Which of 10 point defects in crystals that contain oxygen has a change in volume per atom of 1.877 %, within 0.200 %? We calculated the change in volume per atom with SevenNet-0+D3(BJ) in SevenNet 0.13.0, one candidate at a time.

The following table gives the distance to the site's neighbours of the candidates, taken from earlier calculations.

```
candidate  crystal structure                      defect  mean distance to neighbours (Å)
CdSb2O6                P-31m  As-doped, cell of 27 atoms                             1.88
ZnCdSiO4          I2_12_12_1   P-doped, cell of 28 atoms                             2.22
MgZn3O4                   Cm  La-doped, cell of 32 atoms                             2.26
TiSi2O6                   C2   N-doped, cell of 36 atoms                             1.75
LiScBi2O7                 C2                     7.14% N                             2.16
MgZn5O6                 P3m1  Cu-doped, cell of 36 atoms                             2.00
SrSnO3                  Pnma  Al-doped, cell of 40 atoms                             1.97
BaAl2O4               P6_322                    8.33% Pb                             2.15
Sc2AlInO6                 R3   W-doped, cell of 40 atoms                             2.17
Zr3HfO8                 Pmm2   Y-doped, cell of 48 atoms                             2.27
```

Earlier results establish a tendency within point defects in crystals that contain oxygen: those with a larger distance to the site's neighbours mostly have a larger change in volume per atom. The candidates were chosen with this in mind. The calculation for W-doped Sc2AlInO6, taken first, gives -0.619 %. Since the result is too low, La-doped MgZn3O4, whose distance to the site's neighbours is larger at 2.26 Å, was calculated next, giving 5.199 %. Linear estimation from the two most recent results points to a distance to the site's neighbours of about 2.21 Å. Among the remaining crystals, P-doped ZnCdSiO4, with 2.22 Å, is closest and gave 3.327 %. With the target set at 1.877 %, the search did not yield a matching crystal. The rule applied throughout, together with the results obtained, constrains the distance to the site's neighbours of the wanted crystal to lie between 2.17 Å and 2.22 Å. None of the candidates not yet examined falls in this window, and the best approximation remains P-doped ZnCdSiO4, with 3.327 %.